**The electron affinity of sheets that contain sulfur: selection of a crystal with the wanted value**

The electron affinity is calculated with TPSS in VASP for one candidate at a time, until one of 8 sheets that contain sulfur gives 6.23 eV within 0.05 eV. The calculations were based on structures previously relaxed with PBE+D3(BJ).

Earlier calculations give the following values of band gap for the candidates.

| candidate | form | band gap (eV) |
|---|---|---|
| SnSeS | single layer | 1.0 |
| WMoS4 | single layer | 1.8 |
| WSeS | single layer | 1.7 |
| ZrHf2S6 | 2 layers | 1.1 |
| ZrSnS4 | single layer | 0.4 |
| In2SeS | 2 layers | 1.3 |
| MoS2 | single layer | 1.8 |
| SnS2 | single layer | 1.7 |

Among sheets that contain sulfur, a larger band gap has mostly been found together with a smaller electron affinity in earlier calculations, and the search is guided accordingly.

For WSeS, the first candidate, the electron affinity comes out as 3.69 eV.

Since the value is too low, ZrSnS4 is calculated next for its smaller band gap of 0.4 eV. The result is 6.25 eV.

This matches 6.23 eV within the tolerance, so the search is concluded with this crystal.